Using VASP at the PBE level, we search for the biaxial strain in the (10-10) plane at which Ba2NaLiAs2 (P-62m) attains a minimum direct gap of 0.55 eV, to within 0.01 eV. No settings other than -3, -1.5, 0, +1.5 and +3 % were included in the calculations.

A first run is performed at 0 % and gives 0.67 eV. This exceeds the target, and a single run does not indicate the direction of change, so a second run is performed at -1.5 %, giving 0.61 eV. From a linear estimate through the last two points, the target should lie at roughly -3.0 %. At -3 %, the closest available setting, we obtain 0.55 eV. Agreement with 0.55 eV is thus achieved within the tolerance, concluding the search after three runs.